# Biaxial strain in the (010) plane needed for FeNiPdPt (Pmmm) to reach a target volume per atom

For FeNiPdPt (Pmmm), the biaxial strain in the (010) plane was sought at which the volume per atom equalled 13.41 Å³ to within 0.05 Å³. All runs used PET-OMat-S in UPET. Runs were possible only at -2.4, -1.2, 0, +1.2 and +2.4 %.

At 0 %, the initial run yielded 13.59 Å³. It was known that stretching a crystal usually gives it more volume. As the current value was too high, the search moved to -1.2 %, which gave 13.41 Å³. That value lay within the tolerance, and the search was closed.